**How the biaxial strain in its plane controls the electron affinity of AsI3 (single layer)**

Using PBEsol in GPAW 26.7.0, we look for the biaxial strain in its plane that brings the electron affinity of AsI3 (single layer) to 3.968 eV, within 0.006 eV. What we have to work with is a fixed set of settings, namely 0, +0.5, +1 and +2 %.

The first run is at +2 %, and it comes out at 4.029 eV. The first run lay at the limit of the available settings, and its value is too high. Of the settings left, +0.5 % is taken next. The result is 3.941 eV.

Following a straight line through the last two results lands us near +0.96 %. Running at the closest setting, +1 %, we get 3.971 eV. That is within the tolerance of the target, so the search stops here.